Task: among 9 crystals that contain tantalum, find one with a formation energy of −0.54 eV/atom, within 0.09 eV/atom. The formation energy is calculated one candidate at a time with PBEsol in VASP.

Below, the mean nearest-neighbour distance of each candidate, taken from earlier calculations.

| candidate | structure | mean nearest-neighbour distance (Å) |
|---|---|---|
| RbScTa2O6 | I-42m | 2.1145 |
| Sr3LaTaAl3O12 | Amm2 | 2.0435 |
| Ta3WMoC5 | Imm2 | 2.1929 |
| TaCr3Si4 | R3 | 2.3428 |
| Hf2Ta3C5 | R-3m | 2.2399 |
| Cs2TaAgS4 | Fddd | 2.6263 |
| Ta4WMoC2N4 | Cm | 2.2034 |
| TiTaNb2Rh4 | Amm2 | 2.6343 |
| Zr2TaC2N | P-3m1 | 2.2663 |

The choice rests on earlier results for crystals that contain tantalum. There, the formation energy is mostly higher where the mean nearest-neighbour distance is larger. Starting with Cs2TaAgS4 gives −1.09 eV/atom. Below target, so TiTaNb2Rh4 is chosen for its larger mean nearest-neighbour distance of 2.6343 Å. It yields −0.55 eV/atom. With this result, the crystal sought is identified.